This section identifies a crystal among 9 crystals of space group Fm-3m whose density equals 4.31 g/cm³ within 0.20 g/cm³. Each candidate is calculated in turn with PBEsol in VASP. For every candidate, the mean atomic mass is already known and appears in the table below.

| candidate | mean atomic mass (u) |
|---|---|
| GaBiH6 | 35.59 |
| K2CuPbCl6 | 56.16 |
| TiCoBi2O6 | 62.08 |
| Ca2TiPbO6 | 43.12 |
| NbFe3 | 65.11 |
| TiTaGe2O6 | 47.01 |
| K2NaScF6 | 26.01 |
| FeW3 | 151.84 |
| Ba2ZrTiO6 | 50.97 |

The choice follows a trend from earlier results: among crystals of space group Fm-3m, a higher mean atomic mass mostly comes with a higher density. NbFe3 comes first, with a calculated density of 8.80 g/cm³. This is too high, so we turn to a crystal with a lower mean atomic mass: K2NaScF6, with a mean atomic mass of 26.01 u, gives 2.85 g/cm³. A straight line through the last two results puts the target at a mean atomic mass of about 35.60 u. Of the remaining candidates, GaBiH6 comes closest (35.59 u) and gives 4.26 g/cm³. This makes it the crystal sought, and the search stops here.